At which share of Al replaced by Ga does the lattice parameter b of Al2AsP (R3m) come to 3.9352 Å, within 0.0004 Å? Calculations with PET-MAD-S 1.6 in UPET answer the question. A run is possible at 0, 16.7, 66.7, 83.3 and 100 %, and at no setting in between or beyond.

Starting at 83.3 %, the calculation gives 3.9344 Å. That is too low, and one run does not show which way to go, so a second run follows at 66.7 %. It gives 3.9365 Å. The search ends without a match. The target of 3.9352 Å lies between the results for the neighbouring settings 66.7 % and 83.3 %, yet both miss the tolerance. Of the two, 83.3 % comes closest with 3.9344 Å. Linear interpolation puts the target at roughly 77 %.